Searching crystals of the Cu3Au type for a target elastic constant C44

The aim was to find, among 11 crystals of the Cu3Au type, a crystal with an elastic constant C44 of 75.63 GPa within 6.00 GPa. Calculations used PBE in the unnamed code, one candidate after another. We list below the mean nearest-neighbour distance of each candidate. The values come from earlier calculations.

```
candidate,mean nearest-neighbour distance (Å)
FePd3,2.7508
Sc3Tl,3.2078
YAl3,3.0135
TaCo3,2.5707
FePt3,2.7656
TaRh3,2.7519
InAg3,2.9955
YGa3,3.0272
LuAl3,2.9622
TiZn3,2.7729
La3In,3.5908
```

We guided the choice by a trend seen in earlier results for crystals of the Cu3Au type. Those with a larger mean nearest-neighbour distance mostly show a lower elastic constant C44.

1. For LuAl3, the first candidate, the elastic constant C44 is 65.12 GPa.
2. The value is too low. The next candidate, TiZn3, has a smaller mean nearest-neighbour distance of 2.7729 Å and gives 74.45 GPa.

It is therefore the crystal we were looking for. The search took two runs.